The goal is a volume per atom of 22.929 Å³, within 0.040 Å³, for Li2BrCl (P3m1). The setting to adjust is the biaxial strain in the (0001) plane, and each run uses PET-MAD-S 1.6 in UPET. Keep in mind that calculations are possible at -1, 0, +1 and +2 % only.

Starting at 0 %, the result is 22.670 Å³. So far the result is too low, and it is known that stretching a crystal usually gives it more volume. The search therefore continues with +2 % and obtains 23.189 Å³. From a linear estimate based on the last two runs, the target lies near +1.0 %. The closest setting we can use is +1 %, giving 22.950 Å³. This result lies within the tolerance, and the search ends here.